# Biaxial strain in the (0001) plane required for a target volume per atom in AlNi (R-3m)

The aim was a volume per atom of 12.718 Å³ for AlNi (R-3m), with a tolerance of 0.040 Å³, reached by varying the biaxial strain in the (0001) plane. All runs were done in Quantum ESPRESSO at the PBEsol level. Runs were available for 0, +1.5, +3 and +4.5 %, and only for these.

The search began at 0 %, which gave 12.189 Å³.

The value so far was too low. Because stretching a crystal usually gives it more volume, the next run used +3 %, which gave 12.714 Å³. The search ended here, since the result was within the tolerance.